### Candidates from crystals that contain silicon for a required mean nearest-neighbour distance

Search over 10 crystals that contain silicon for a mean nearest-neighbour distance of 1.7518 Å, to within 0.0100 Å. Calculations: PET-MAD-S 1.6+D3(BJ) in UPET 0.3.1, one crystal at a time. Known mean atomic mass for all candidates:

| candidate | structure | mean atomic mass (u) |
|---|---|---|
| Si2Se3S | P1 | 54.2 |
| SiGeO4 | I-4m2 | 27.5 |
| SiSn2PbO8 | Cmmm | 50.1 |
| In2SiGeO7 | Cm | 40.2 |
| HfSiO4 | I4_1md | 45.1 |
| SiC3 | P-4m2 | 16.0 |
| HfSi3GeSnN8 | Pm | 40.4 |
| V2MoSiO10 | P-4 | 27.6 |
| SiGeN2O | Cm | 28.9 |
| Cs2SiF6 | Fm-3m | 45.3 |

Past results for crystals that contain silicon: where the mean atomic mass is higher, the mean nearest-neighbour distance is mostly larger too. Choosing candidates on that basis. The first crystal calculated is SiSn2PbO8, giving 1.9191 Å. Going to a lower mean atomic mass because the value is too high: In2SiGeO7, mean atomic mass 40.2 u, result 1.7523 Å. This is the crystal sought (target 1.7518 Å). Search stopped after two runs.